## Target minimum direct gap for SiGe3O8 (Cmmm) and the biaxial strain in the (001) plane that yields it

This entry searches for the biaxial strain in the (001) plane at which SiGe3O8 (Cmmm) has a minimum direct gap of 1.85 eV, within 0.01 eV. All runs use PBE+D3(BJ) in GPAW 26.7.0. Geometries were not relaxed here. They were taken from a relaxation with PBEsol. Runs are available only at 0, +1, +2 and +3 %.

The search starts at 0 %. The result is 2.03 eV. Since the first value was too high and came from an end setting, the search can only move one way. It moves to +1 %, which gives 1.93 eV. By a straight line through the last two results, the target lies near +1.8 %. So the next run is at +2 %. It gives 1.85 eV. That is close enough to 1.85 eV. Search done after three runs.